## Adjusting biaxial strain in the (111) plane to reach a specified in-plane stress in Sr2ZrTiO6 (Fm-3m)

The aim is to find the biaxial strain in the (111) plane at which Sr2ZrTiO6 (Fm-3m) has an in-plane stress of 2.78 GPa, within 0.60 GPa. Each run is a PBEsol calculation in GPAW. Calculations are limited to -2, -1, +1 and +2 %.

Run 1, at -1 %: -3.19 GPa. The search moves to +1 %, because the value is too low and more stretching needs more tensile stress. At +1 % the result is 3.08 GPa. That meets the target of 2.78 GPa. Search complete. Exactly 2.78 GPa corresponds to roughly +0.90 %, interpolated between the runs.